### The transverse speed of sound of crystals that contain sulfur and a search for a target value

The task is to find which of 11 crystals that contain sulfur comes to a transverse speed of sound of 1.8 km/s, allowing 0.1 km/s. The candidates are calculated with PET-MAD-S 1.6+D3(BJ) in UPET 0.3.1, one at a time. The mean atomic mass of each candidate is already known and is listed in the table below.

| candidate | structure | mean atomic mass (u) |
|---|---|---|
| Zn2SeS | P-4m2 | 60.4 |
| Hg3SeS2 | P3m1 | 124.1 |
| ZnHgS2 | P-4m2 | 82.5 |
| Ga2Cu2SeS3 | C2 | 55.2 |
| AlCd2AgS4 | I-42m | 61.0 |
| ScAg2AsS4 | P2/m | 58.0 |
| Rb4B4Se5S7 | P1 | 50.2 |
| Al2Cu2TeSeS2 | P1 | 56.5 |
| Zn2Cd4TeS5 | C2 | 72.4 |
| BeCdSeS | R3m | 58.1 |
| LiGaS2 | I-42d | 35.2 |

For crystals that contain sulfur, previous calculations suggest that a higher mean atomic mass usually goes together with a smaller value of the transverse speed of sound. The search made use of this trend. The first candidate is AlCd2AgS4, and its transverse speed of sound comes out as 2.0 km/s. This is too high, so the next candidate has a higher mean atomic mass: Zn2Cd4TeS5, with 72.4 u. It gives 2.0 km/s. Since the result is above the target, a crystal with a higher mean atomic mass is chosen next. This is ZnHgS2, whose mean atomic mass is 82.5 u, and it gives 1.8 km/s. The result is within the tolerance, which means this crystal is the answer, found after three runs.